This search looks for the biaxial strain in the (11-20) plane that gives W4MoN5 (P-6m2) a mean nearest-neighbour distance of 2.170 Å, within 0.001 Å. All runs use PET-OMat-S in UPET. The available settings are -1.5, -1, -0.5 and 0 %. No others can be run.

The search starts at 0 %, which gives 2.190 Å. The result is too high. From physics, stretching a crystal usually moves its atoms apart. That points to -1 % as the next setting. -1 % gives 2.177 Å. Drawing a straight line through the two latest runs points to about -1.54 %. So the next run is at -1.5 %, which gives 2.170 Å. The value is within the tolerance. The target was 2.170 Å. Runs made: three runs.